# Screening crystals of space group P4/mmm for a given net spin moment per atom

Question: which of 11 crystals of space group P4/mmm reaches a net spin moment per atom of 0.4 μB, within 0.1 μB? Candidates are taken one by one and calculated with PBEsol in Quantum ESPRESSO.

Here are the densities of states near the Fermi level of all candidates, taken from earlier calculations.

| candidate | DOS within 0.2 eV of the Fermi level (states/eV per atom) |
|---|---|
| Mn3Zn4Fe | 0.634 |
| Mn2ZnAl | 0.686 |
| SrFeO2 | 0.460 |
| Co6NiPt | 1.090 |
| Ba2NbRuO6 | 0.315 |
| SrZrFe2O6 | 0.497 |
| Sr2VCrO6 | 0.434 |
| FeCo2Pd | 0.906 |
| La2AlFeO6 | 0.257 |
| TaFePb2O6 | 0.295 |
| La2GaRuO6 | 0.330 |

To choose among the candidates, we use what earlier results show for crystals of space group P4/mmm: a higher density of states near the Fermi level mostly comes with a larger net spin moment per atom. The first candidate is Co6NiPt, with a net spin moment per atom of 1.4 μB. Above the target. Next is Mn3Zn4Fe, with a density of states near the Fermi level of 0.634 states/eV per atom, which is lower. The calculation gives 1.3 μB. Too high, so a lower density of states near the Fermi level is wanted next. TaFePb2O6, with 0.295 states/eV per atom, gives 0.4 μB. So this crystal meets the target 0.4 μB, and no further candidates need to be checked.